Problem: for ZnCl2 (single layer), which biaxial strain in its plane brings the maximum zone-centre phonon frequency without LO shift to 261.3 cm⁻¹ within 1.0 cm⁻¹? Each trial is a PBE calculation in VASP. Only the settings -2, -1, 0, +1 and +2 % can be used for runs.

At 0 %, the first run gives 267.7 cm⁻¹. This is too high, and one run cannot show which way to go, so a second run is made at -2 %. It gives 282.6 cm⁻¹. The last two runs, joined by a straight line, meet the target at about +0.9 %. At +1 %, the nearest setting, the result is 261.9 cm⁻¹. This matches 261.3 cm⁻¹ within the tolerance, which ends the search.